At which biaxial strain in the (0001) plane does the mean nearest-neighbour distance of HfSeS (P3m1) reach 2.61 Å, within 0.01 Å? Calculations with PBE+D3(BJ) in the unnamed plane-wave code answer this. Only the settings -3, -1.5, 0, +1.5 and +3 % are available for a run, and the search stays within them.

The first run, at 0 %, gives 2.58 Å. At this point the value is too low. The next run uses +1.5 %, because stretching a crystal usually moves its atoms apart, and it gives 2.59 Å. From a straight line through the last two points, the target lies at about +4.5 %. The nearest setting, +3 %, gives 2.61 Å. With this value inside the tolerance, no further run is needed.